**Finding the thickness of a film with (10-10) faces that gives InSb (wurtzite) a set band gap**

The task was to find the thickness of a film with (10-10) faces that brought the band gap of InSb (wurtzite) to 1.9 eV, within 0.1 eV. Calculations were done with HSE06 in VASP. Structural relaxation had been done separately, with r2SCAN. Runs were possible only at 4, 8, 11.9 and 15.9 Å.

We started at 11.9 Å, which gave 1.1 eV.

As the value was too low and the direction unclear, we made a second run at 4 Å. The result was 1.8 eV.

This was within the tolerance, and the search ended after two runs.